Aim: the share of Hf replaced by Zr that brings the lattice parameter c of Hf4Nb2C3N3 (Pm) to 7.888 Å, within 0.003 Å. Method: PET-OMat-S in UPET 0.3.1. I can run the calculations only at the following settings: 0, 25, 50, 75 and 100 %.

I begin with a run at 0 % and obtain 7.843 Å.

50 % is my second choice: the first run sat at one end of the available settings and returned a value that was too low, so the remaining options all lie on one side. The run with 50 % gives 7.867 Å.

Drawing a straight line through the last two runs puts the target at roughly 94 %. I take 100 %, the nearest available, and get 7.897 Å.

A straight line through the last two runs reaches the target at about 85 %. The nearest available setting is 75 %, which gives 7.880 Å.

I stop here with no setting inside the tolerance. The results for the adjacent settings 75 % and 100 % lie on either side of 7.888 Å. Of these, 75 % comes closer, at 7.880 Å. Interpolating linearly between them, I would expect the target at about 87 %.

The following table records each of the runs above, in the order in which they were made.

<table>
<tr><th>share replaced (%)</th><th>c (Å)</th></tr>
<tr><td>0</td><td>7.843</td></tr>
<tr><td>50</td><td>7.867</td></tr>
<tr><td>100</td><td>7.897</td></tr>
<tr><td>75</td><td>7.880</td></tr>
</table>